One at a time, candidates from 11 films that contain nitrogen are calculated with HSE06 in the unnamed plane-wave code, until one shows a band gap of 4.8 eV within 0.1 eV.

For each candidate, the mean nearest-neighbour distance is already known from earlier calculations:

```
candidate       crystal structure    film  mean nearest-neighbour distance (Å)
Hf2CN4(10-11)               P-3m1  14.2 Å                                 1.71
SrN6(010)                    Fddd  11.5 Å                                 1.37
CdSiN2(010)                Pna2_1  16.7 Å                                 1.85
Ba3ZnN2O(110)              P4/mmm  14.4 Å                                 2.27
Sr2NF(001)                  Fd-3m  10.6 Å                                 2.55
GeN2(001)                    Pa-3   9.4 Å                                 1.61
MgZn2N2(10-11)              P-3m1  10.2 Å                                 2.05
CdCN2(11-20)                 R-3m   5.3 Å                                 1.47
CdGeN2(010)                Pna2_1   6.9 Å                                 1.90
ZnAlNO(100)                Pca2_1   5.5 Å                                 1.78
Ca2PN3(001)                  Cmce  16.8 Å                                 1.88
```

The choice is guided by a trend seen in earlier results for films that contain nitrogen: those with a larger mean nearest-neighbour distance mostly show a smaller band gap.

The calculation for MgZn2N2(10-11), the first candidate, gives 1.2 eV.

The value falls short of the target. Next is SrN6(010), which has a smaller mean nearest-neighbour distance (1.37 Å), and it gives 4.8 eV.

This crystal is the one that was looked for, so the search ends after two runs.